The objective is a minimum direct gap of 2.76 eV for Li7AuO4 (R-3m), to within 0.02 eV, by adjusting the pressure. Each run is a PBE calculation in Quantum ESPRESSO 7.5. Only the following settings can be evaluated: 0, 4, 8 and 16 GPa.

The starting point is 8 GPa. The result there is 3.06 eV. With the value too high and only one run available, the correct direction is unknown. A run at 16 GPa gives 3.25 eV. The linear estimate based on the last two runs is approximately −4.6 GPa. The closest setting that can be used is 0 GPa, and it yields 2.76 eV. The result is close enough to the target, and the search stops after three runs.